Which of 11 crystals that contain zinc has a density of 3.3 g/cm³, within a tolerance of 0.2 g/cm³? To answer this, the density is computed for each candidate in turn with r2SCAN in VASP.

The table below gives the mean atomic mass, known in advance, for every candidate.

<table>
<tr><th>candidate</th><th>structure</th><th>mean atomic mass (u)</th></tr>
<tr><td>ZnIn4CdO8</td><td>F-43m</td><td>54.65</td></tr>
<tr><td>ZnCu2</td><td>I4/mmm</td><td>64.16</td></tr>
<tr><td>ZnNi2Pb</td><td>Heusler</td><td>97.49</td></tr>
<tr><td>Sc4Zn2CuIr</td><td>R-3m</td><td>70.79</td></tr>
<tr><td>ZnTe</td><td>P6_3mc</td><td>96.49</td></tr>
<tr><td>CaZn2P2</td><td>P-3m1</td><td>46.56</td></tr>
<tr><td>Mg6ZnCdS8</td><td>P-1</td><td>36.26</td></tr>
<tr><td>ZnHg2Te3</td><td>Imm2</td><td>141.56</td></tr>
<tr><td>ZnCd3Te4</td><td>Cm</td><td>114.13</td></tr>
<tr><td>Zn2SeS</td><td>P-6m2</td><td>60.45</td></tr>
<tr><td>Na6ZnSe4</td><td>P6_3mc</td><td>47.20</td></tr>
</table>

Among crystals that contain zinc, previous calculations indicate that a higher mean atomic mass generally accompanies a higher density. The search is directed accordingly.

The first candidate is CaZn2P2, and its density comes out at 4.1 g/cm³.

This result is too high, so a crystal with a lower mean atomic mass is taken next: Mg6ZnCdS8, whose mean atomic mass is 36.26 u. It gives 3.4 g/cm³.

This crystal is therefore the one sought, and the search concludes.